The question here is which of 10 crystals of two elements has a heat capacity at 300 K of 26.16 J/(K·mol of atoms), within 0.10 J/(K·mol of atoms). The heat capacity at 300 K is calculated with PBEsol in VASP 6.6.1, one candidate at a time. The mean nearest-neighbour distance of each candidate is known from earlier calculations and is listed below.

| candidate | structure | mean nearest-neighbour distance (Å) |
|---|---|---|
| Ba3Sr | Fm-3m | 4.18 |
| LiHg | CsCl type | 2.83 |
| Ga2S3 | R-3c | 2.38 |
| CdS | NiAs type | 2.72 |
| LiMg | CsCl type | 2.96 |
| Ir3Ru | Cu3Au type | 2.70 |
| HfRh3 | Cu3Au type | 2.75 |
| GaP | P4_2/mnm | 2.34 |
| Rh3Ir | Cu3Au type | 2.68 |
| LaPb3 | Cu3Au type | 3.45 |

The choice is guided by what earlier results show for crystals of two elements: where the mean nearest-neighbour distance is larger, the heat capacity at 300 K is mostly higher as well.

Starting with LiHg, we obtain 24.59 J/(K·mol of atoms). Too low. Moving to a larger mean nearest-neighbour distance, the search takes LiMg, at 2.96 Å, which returns 23.51 J/(K·mol of atoms). Contrary to the rule of thumb, LiMg takes us further from the target. The mean nearest-neighbour distance clearly does not decide everything, and we carry on. Since the value falls short of the target, Ba3Sr was taken next because of its larger mean nearest-neighbour distance of 4.18 Å. The result is 26.14 J/(K·mol of atoms). The search therefore ends with this crystal.